## Searching crystals that contain tantalum for a target mean nearest-neighbour distance

Among 12 crystals that contain tantalum, the question is which has a mean nearest-neighbour distance of 2.7339 Å, within 0.0300 Å. To answer it, candidates are calculated in turn with SevenNet-l3i5 in SevenNet. The table below lists each candidate with its mean atomic mass, which is known in advance.

| candidate | structure | mean atomic mass (u) |
|---|---|---|
| TaVC2 | P4/mmm | 64 |
| TaSi2 | I4/mmm | 79 |
| RbTaCuN2 | P-4m2 | 72 |
| Hf2TiTaO8 | P2/m | 59 |
| TaMo3 | Immm | 117 |
| TaNbO5 | C2/m | 51 |
| Hf2Ta3WC6 | C2 | 96 |
| Ba2LaTaO6 | C2/m | 69 |
| HfTi3TaN5 | R3m | 57 |
| TaSi3Ge2C2 | Pm | 54 |
| TaV2MoO8 | Cmmm | 42 |
| TaWMo2As2P2 | Pm | 96 |

For crystals that contain tantalum, previous results suggest a simple guide: where the mean atomic mass is higher, the mean nearest-neighbour distance is mostly larger as well. The candidates are picked with this in mind.

We begin with TaV2MoO8. Its mean nearest-neighbour distance comes out as 1.9830 Å. The value is too low. A higher mean atomic mass should help, so Hf2Ta3WC6 (96 u) is next. Its result is 2.2187 Å. Because this is too low, we try TaMo3, which has a higher mean atomic mass (117 u), and obtain 2.7541 Å. That is within the tolerance of the target, and this crystal is the one we wanted.